Finding the biaxial strain in the (001) plane at which K2Zn6O7 (P4_2/mnm) has the desired volume per atom

The aim is to find the biaxial strain in the (001) plane at which the volume per atom of K2Zn6O7 (P4_2/mnm) comes to 12.85 Å³, within 0.01 Å³. Calculations with r2SCAN in VASP are used for this. The available settings are limited to -2.4, -1.6, -0.8 and 0 %, and no runs can be made at other values.

At 0 %, the first calculation yields 13.04 Å³. As stretching a crystal usually gives it more volume, and the present result is too high, the setting -0.8 % lies on the appropriate side. Its run gives 12.95 Å³. By a linear estimate from the last two runs, the target lies near -1.69 %. The closest available setting, -1.6 %, gives 12.84 Å³. This agrees with the target of 12.85 Å³ within the tolerance. The search stops.